We have 10 crystals that contain arsenic. We want one with a maximum zone-centre phonon frequency without LO shift of 441 cm⁻¹, give or take 9 cm⁻¹. Each candidate is calculated separately with PET-OMAD-S in UPET.

Here is the bulk modulus of each candidate. We know these from earlier calculations.

| candidate | bulk modulus (GPa) |
|---|---|
| Cu3AsSe4 (P-43m) | 70.2 |
| Al5AsP4 (Imm2) | 79.4 |
| K2As4S7 (C2/c) | 19.4 |
| BAs (wurtzite) | 141.0 |
| AlAs (P4_2/mnm) | 61.9 |
| In5Sb3As2 (Imm2) | 46.4 |
| Al4As3P (Amm2) | 70.9 |
| Al2InAs2N (I-4m2) | 86.9 |
| Ga4SbAs3 (P-43m) | 60.1 |
| Ag6AsPTe8 (Pm) | 41.3 |

For crystals that contain arsenic, a higher bulk modulus mostly goes with a higher maximum zone-centre phonon frequency without LO shift. That is what earlier results show. So it guides which candidate we pick. The first candidate is K2As4S7. Its maximum zone-centre phonon frequency without LO shift comes out at 380 cm⁻¹. We fell short. So we pick Ag6AsPTe8, which has a higher bulk modulus of 41.3 GPa. The result is 302 cm⁻¹. The rule of thumb fails for Ag6AsPTe8. Its result is further from the target. The bulk modulus is only part of the picture. We fell short. So we pick Cu3AsSe4, which has a higher bulk modulus of 70.2 GPa. The result is 212 cm⁻¹. That is a step back. Cu3AsSe4 moved away from the target, against the trend. So the bulk modulus alone does not decide it. We fell short. So we pick Al2InAs2N, which has a higher bulk modulus of 86.9 GPa. The result is 438 cm⁻¹. That is close enough to the target. This crystal is the one, and it took four runs to find.